### Finding a crystal with a chosen maximum zone-centre phonon frequency without LO shift among crystals of space group R3m

Our question: which of 11 crystals of space group R3m has a maximum zone-centre phonon frequency without LO shift of 389.8 cm⁻¹, within 20.0 cm⁻¹? We calculate the maximum zone-centre phonon frequency without LO shift for one candidate at a time, with LDA in SIESTA. Earlier calculations give the mean nearest-neighbour distance of each candidate. They are listed below.

| candidate | mean nearest-neighbour distance (Å) |
|---|---|
| ZnSn3O4 | 2.12 |
| InCdBiTe | 2.82 |
| MgCdSe2 | 2.56 |
| BiP | 2.75 |
| SnPbP2 | 2.55 |
| SiPbTeC | 2.14 |
| AlBP2 | 2.07 |
| BiSbTe2S | 2.93 |
| MgHgSe2 | 2.56 |
| MgZnSe2 | 2.45 |
| SiPbSbAs | 2.51 |

Here a rule from crystals of space group R3m helps. As the mean nearest-neighbour distance goes up, the maximum zone-centre phonon frequency without LO shift mostly goes down in these crystals. We choose accordingly.

The first candidate is BiSbTe2S. Its maximum zone-centre phonon frequency without LO shift comes out at 209.2 cm⁻¹.

With the result below the target, the search moved to InCdBiTe, whose mean nearest-neighbour distance is smaller at 2.82 Å, and obtained 164.4 cm⁻¹.

The result for InCdBiTe moved away from the target. This goes against the rule of thumb. So the mean nearest-neighbour distance is not all that counts. We carry on. To bring the value up, the next candidate has a smaller mean nearest-neighbour distance: SnPbP2 (2.55 Å). The result is 376.1 cm⁻¹.

So this is the crystal that matches the target of 389.8 cm⁻¹. The search ends.